For HfGe2 (Cmcm), which share of Ge replaced by Bi gives a lattice parameter c of 3.7970 Å, to within 0.0060 Å? Calculations with PBE, run in CP2K 2026.2, will tell us. The runs are restricted to 0, 5, 12.5 and 25 %, and no other settings can be used.

At 25 %, the first calculation gives 3.9136 Å.
At the extreme setting the value is too high. With no setting further out to try, the search has to continue on the opposite side, and 5 % is the next candidate. Its result is 3.8378 Å.
Not far enough yet, so the next run goes further, to 0 %. The result is 3.8003 Å.
This is within the tolerance, so the search stops here.

The table below lists every run described above, in the order in which they were carried out.

| share replaced (%) | c (Å) |
|---|---|
| 25 | 3.9136 |
| 5 | 3.8378 |
| 0 | 3.8003 |